Runs at different values of the shear strain between [11-20] and [0001] were performed with r2SCAN in VASP in order to bring the band gap of SiC (P3m1) to 1.977 eV, within 0.007 eV. The set of settings for which runs are possible is limited to 0, +0.75, +1.5 and +2.25 %.

The search is started at +1.5 %, which yields 2.031 eV. With the value too high and the direction of change not yet known, a second setting, 0 %, is tried. This gives 2.122 eV. The last two runs define a straight line that meets the target near +2.39 %. The closest setting that can be used is +2.25 %, which gives 1.975 eV. Since the deviation from 1.977 eV is within the tolerance, this setting was accepted and the search was terminated after three runs.